**Volume per atom of LiCuCl2 (R-3m) as a function of pressure**

The task is to find the pressure at which the volume per atom of LiCuCl2 (R-3m) reaches 15.24 Å³, within 0.10 Å³. PBE calculations in CP2K provide the answer. The available runs cover 0, 3, 6, 9 and 12 GPa and no settings in between.

At 0 GPa, the first run yields 17.32 Å³. The current result is too high, and pressure lowers the volume per atom. The search therefore tries 3 GPa next and obtains 16.26 Å³. A straight line through the last two runs reaches the target at about 5.9 GPa. The nearest available setting is 6 GPa, which gives 15.48 Å³. That moves toward the target but falls short, so we continue to 9 GPa and get 14.85 Å³. This search ends without a qualifying setting. The neighbouring settings 6 GPa and 9 GPa bracket the target of 15.24 Å³, and neither falls within the tolerance. The closest result belongs to 6 GPa, at 15.48 Å³. Linear interpolation between the two results gives about 7.1 GPa for the target.